The target is a volume per atom of 33.02 Å³ ± 0.03 Å³ for AlGaInSb3 (P3m1). The required strain along [11-20] under uniaxial stress is found from PBE runs in SIESTA. The accessible settings are restricted to 0, +1.2, +2.4 and +3.6 %.

Starting at 0 % gives 32.65 Å³. With the value too low, the next step follows from physics: stretching a crystal usually gives it more volume. Hence +1.2 %, giving 32.82 Å³. The linear estimate is about +2.6 %. Its nearest available setting, +2.4 %, returns 33.01 Å³. With this result within tolerance, the search for 33.02 Å³ ends.

Runs are summarized below in the sequence in which they were carried out.

| strain (%) | volume per atom (Å³) |
|---|---|
| 0 | 32.65 |
| 1.2 | 32.82 |
| 2.4 | 33.01 |